### Selecting from crystals that contain sulfur by band gap

The target is a band gap of 1.307 eV, with a tolerance of 0.090 eV. We compute candidates from 15 crystals that contain sulfur one after the other, using r2SCAN in GPAW 26.7.0. A relaxation with PBEsol precedes these calculations and fixes the structures. For each candidate we already know the mean atomic mass, given below:

```
candidate  structure  mean atomic mass (u)
Zn3Se2S         P3m1                 64.36
ZnS         wurtzite                 48.72
Cd4SeS3         P3m1                 78.10
LiGaSeS       Pmn2_1                 46.92
Hg2SeS          P3m1                128.05
BaHfS3          P3m1                 82.40
MnCdS2           R3m                 57.87
NiAgSe2S2       P2/m                 64.77
Mg2ZnS3        P-3m1                 35.03
Zn6SeS5         P3m1                 52.63
Cd4Se3S           Cm                 89.83
Mg2TeS        P4/mmm                 52.07
MgAu2SnS4        I-4                 83.15
Zn3SeS2         P3m1                 56.54
InTlS2          R-3m                 95.83
```

Among crystals that contain sulfur, a higher mean atomic mass has mostly gone together with a smaller band gap in earlier results, and the search makes use of this.

The first candidate is Zn6SeS5, and its band gap comes out as 2.254 eV.

This is too high, so we take a crystal with a higher mean atomic mass next: Cd4SeS3, whose mean atomic mass is 78.10 u. It gives 1.245 eV.

The value meets the target of 1.307 eV within the tolerance, so this crystal is the one we want.